At what biaxial strain in the (0001) plane does the bulk modulus of AlB2PN2 (P3m1) come to 212 GPa, within 1 GPa? The runs below, done with PBEsol in Quantum ESPRESSO, answer this. Keep in mind that we can run it at -3, -2, -1 and 0 %, and at no other setting.

I started at -2 %, which gave 222 GPa. That is too high, and from one run alone it isn't clear which way to go, so the second run was at -3 %. It gave 223 GPa. That went the wrong way. The next setting was 0 %, on the other side, and it gave 201 GPa. The target is between what -2 % and 0 % gave, so I chose -1 % in between. That gave 212 GPa. That meets the target within the tolerance, so there was no need to go further. In all, the search used four runs.